Which of these 12 crystals of three elements has a Young's modulus of 99.02 GPa, within 7.00 GPa? We calculate the Young's modulus one candidate at a time, using SevenNet-0 in SevenNet.

The candidates and their mean nearest-neighbour distance, as found in earlier calculations, are as follows.

| candidate | mean nearest-neighbour distance (Å) |
|---|---|
| Ti3Al8W (Amm2) | 2.707 |
| Nb6GaPb (Pm-3) | 2.647 |
| TiMnO4 (Cmmm) | 1.930 |
| Pd3PtSi8 (Pm-3m) | 2.524 |
| PtIrO4 (P-42_1m) | 1.990 |
| Zr2HfN3 (I4/mmm) | 2.268 |
| YGaPb (P-62m) | 2.979 |
| V6GeSn (Pm-3) | 2.398 |
| Ca4Li5Al3 (P2/m) | 3.028 |
| Al2AsP (P-4m2) | 2.410 |
| TiNbCu2 (P4mm) | 2.607 |
| ScTaO4 (Pc) | 2.004 |

In earlier results for crystals of three elements, mean nearest-neighbour distance and Young's modulus mostly move in opposite directions. A larger mean nearest-neighbour distance points to a lower Young's modulus. The next candidate is picked on that basis. We start with TiNbCu2. Result: 78.24 GPa. Too low. We choose Pd3PtSi8, with a smaller mean nearest-neighbour distance of 2.524 Å. It gives 55.46 GPa. Pd3PtSi8 went the wrong way. So the mean nearest-neighbour distance is not all that counts. We go on. Since the value lies below the target, the search picks Zr2HfN3, whose mean nearest-neighbour distance of 2.268 Å is smaller. It gives 265.17 GPa. By a straight line through the last two results, the target lies near 2.471 Å in mean nearest-neighbour distance. Al2AsP is closest at 2.410 Å. It gives 94.19 GPa. This is the crystal in question, and the search is done.